The question is which of 12 films with (10-10) faces reaches a density of states near the Fermi level of 0.46 states/eV per atom, to within 0.03 states/eV per atom. Each candidate is calculated in turn using r2SCAN in the unnamed plane-wave code. The table below lists the mean nearest-neighbour distance of every candidate, taken from earlier calculations.

<table>
<tr><th>candidate</th><th>crystal structure</th><th>film</th><th>mean nearest-neighbour distance (Å)</th></tr>
<tr><td>NbS(10-10)</td><td>NiAs type</td><td>11.3 Å</td><td>2.4506</td></tr>
<tr><td>Pd(10-10)</td><td>hcp</td><td>4.8 Å</td><td>2.6854</td></tr>
<tr><td>Ti4Nb(10-10)</td><td>–</td><td>13 Å, Nb at the surface</td><td>2.6699</td></tr>
<tr><td>Zr2AlC(10-10)</td><td>P6_3/mmc</td><td>14.2 Å</td><td>2.4213</td></tr>
<tr><td>Ti2O(10-10)</td><td>CdI2 type</td><td>15.5 Å</td><td>2.0986</td></tr>
<tr><td>NbC(10-10)</td><td>NiAs type</td><td>10.8 Å</td><td>2.1919</td></tr>
<tr><td>Ta6Nb(10-10)</td><td>R-3</td><td>10.6 Å</td><td>2.7649</td></tr>
<tr><td>NiRu4(10-10)</td><td>–</td><td>12 Å, Ni at the surface</td><td>2.5654</td></tr>
<tr><td>CoRe2W(10-10)</td><td>–</td><td>9 Å, W at the surface</td><td>2.5917</td></tr>
<tr><td>ZrHfSn(10-10)</td><td>P-62m</td><td>20.0 Å</td><td>2.9121</td></tr>
<tr><td>Nb2Al3Ni(10-10)</td><td>P6_3/mmc</td><td>8.9 Å</td><td>2.5756</td></tr>
<tr><td>MgSc2N(10-10)</td><td>P6_3/mmc</td><td>11.1 Å</td><td>2.4006</td></tr>
</table>

For films with (10-10) faces, earlier results show that a larger mean nearest-neighbour distance mostly goes with a higher density of states near the Fermi level, and the choice of candidates followed this trend.

For the first candidate, Nb2Al3Ni(10-10), the result is 0.59 states/eV per atom. The value lies above the target. The next candidate, NbS(10-10), has a smaller mean nearest-neighbour distance of 2.4506 Å and gives 0.58 states/eV per atom. Too high, so a crystal with a smaller mean nearest-neighbour distance is tried: MgSc2N(10-10), at 2.4006 Å, which gives 0.82 states/eV per atom. The result of MgSc2N(10-10) goes against the rule of thumb and lies further from the target, so the mean nearest-neighbour distance does not explain everything. The search continues. Since the value is too high, the next candidate is NbC(10-10), with a smaller mean nearest-neighbour distance of 2.1919 Å. Its result is 0.45 states/eV per atom. The search stopped here, since this crystal gives the required value within the tolerance.